Which of 11 films with (100) faces that contain sulfur has a work function of 4.7 eV, within 0.1 eV? The work function is calculated with PBEsol in GPAW 26.7.0, one candidate at a time.

The mean nearest-neighbour distance of every candidate is known from earlier calculations:

```
candidate         crystal structure                     film  mean nearest-neighbour distance (Å)
Bi2SO2(100)                  I4/mmm                    5.7 Å                                 2.36
V2SeS(100)                     Pmmn                    6.4 Å                                 2.29
FeS2(100)                      Pnnm                   11.0 Å                                 2.15
CuAgAs2S2(100)               Pmn2_1                    7.6 Å                                 2.28
Ti3Nb3S2O10(100)                  –   10 Å, S at the surface                                 2.00
Cs2LiVS4(100)                  Fddd                    4.4 Å                                 2.47
Ti2SeS(100)                    Imm2                    9.9 Å                                 2.46
V5S2O8(100)                       –   11 Å, S at the surface                                 1.90
CsCoCuS2(100)                 I-4m2                    7.7 Å                                 2.45
Rb3In2AuS3(100)                   –  10 Å, In at the surface                                 2.82
Ga3SbS4(100)                 I4/mmm                   10.8 Å                                 2.54
```

Within films with (100) faces that contain sulfur, earlier results indicate that the work function is mostly smaller where the mean nearest-neighbour distance is larger. This guides which candidate comes next. The search starts with Rb3In2AuS3(100), which gives 4.5 eV. The value falls short of the target, which points to a smaller mean nearest-neighbour distance. Ga3SbS4(100), with 2.54 Å, gives 4.1 eV. The value of Ga3SbS4(100) went the wrong way, so the mean nearest-neighbour distance does not settle the result on its own. The search continues. A smaller mean nearest-neighbour distance should raise the result, so V2SeS(100) (2.29 Å) follows and gives 4.4 eV. By a linear estimate from the last two results, the target lies near a mean nearest-neighbour distance of 2.04 Å. The closest candidate left is Ti3Nb3S2O10(100) (2.00 Å), which yields 5.3 eV. Drawing a straight line through the two latest points gives a mean nearest-neighbour distance near 2.19 Å, so FeS2(100) (2.15 Å) is next. It gives 4.7 eV. This crystal is the one sought, and the search ends.